Density across crystals that contain oxygen and choice of a crystal with the wanted value

Calculations with rigid-ion Morse (LAMMPS 22 Jul 2025) were run on one candidate after the other to find which of 10 crystals that contain oxygen has a density of 2.81 g/cm³, with a tolerance of 0.20 g/cm³.

Each candidate's mean atomic mass, known before the search, is shown below.

```
candidate             mean atomic mass (u)
BaCaZr2O6 (Imm2)                      45.6
Mg2SiO4 (Imma)                        20.1
ZrSi3O8 (R3m)                         25.3
TiSi2Ge4SnO16 (Pmm2)                  32.1
BaSrTiSnO6 (F-43m)                    48.8
Si3SnO8 (Cmmm)                        27.6
Ti3SiO8 (P3m1)                        25.0
Ti2Sn3O10 (Cmm2)                      40.8
Si2GeSnO8 (P321)                      31.3
SrCaSn2O6 (I-42m)                     46.1
```

The choice of candidates was guided by earlier results for crystals that contain oxygen, in which those with a higher mean atomic mass mostly show a higher density. First in line is Ti3SiO8, yielding 1.92 g/cm³. Since the value falls short, a candidate with a higher mean atomic mass comes next. That is Si2GeSnO8 (31.3 u), which gives 2.72 g/cm³. The search thus ends with this crystal, which meets the target within the tolerance.